# Screening crystals that contain bismuth for a wanted formation energy

The aim is to find which of 11 crystals that contain bismuth has a formation energy of −0.2131 eV/atom, within 0.0300 eV/atom. The formation energy is calculated for one candidate at a time with revPBE+D3(BJ) in CP2K.

The table below lists the mean nearest-neighbour distance of every candidate, taken from earlier calculations.

| candidate | structure | mean nearest-neighbour distance (Å) |
|---|---|---|
| Bi2Te2S | R3m | 2.9624 |
| AlInBiAs | Pm | 2.5856 |
| TlBiI4 | Cmmm | 3.1295 |
| Bi2Sb6Te10SeS | Pm | 2.9835 |
| SnPbBiP | R3m | 2.6681 |
| Al2BiP | R-3m | 2.6082 |
| AgBiSe2 | R-3m | 2.8434 |
| AgBiSe2 | P4/mmm | 2.8409 |
| CaBi2 | Cmcm | 3.2399 |
| AgBiSe2 | I4_1/amd | 2.8403 |
| AuBiSe2 | P3m1 | 2.7163 |

For crystals that contain bismuth, earlier results show that a larger mean nearest-neighbour distance mostly goes with a lower formation energy, and the choice of candidates followed this trend.

1. The first candidate is AuBiSe2, and its formation energy comes out as 0.1098 eV/atom.
2. Since the value is too high, the next candidate is Bi2Te2S, with a larger mean nearest-neighbour distance of 2.9624 Å. Its result is −0.3231 eV/atom.
3. A linear estimate from the last two results points to a mean nearest-neighbour distance of about 2.8999 Å. The closest remaining candidate is AgBiSe2 (R-3m), with 2.8434 Å, which gives −0.2756 eV/atom.
4. The value lies below the target. The next candidate, AgBiSe2 (I4_1/amd), has a smaller mean nearest-neighbour distance of 2.8403 Å and gives −0.2195 eV/atom.

The search stopped here, since this crystal gives the required value within the tolerance.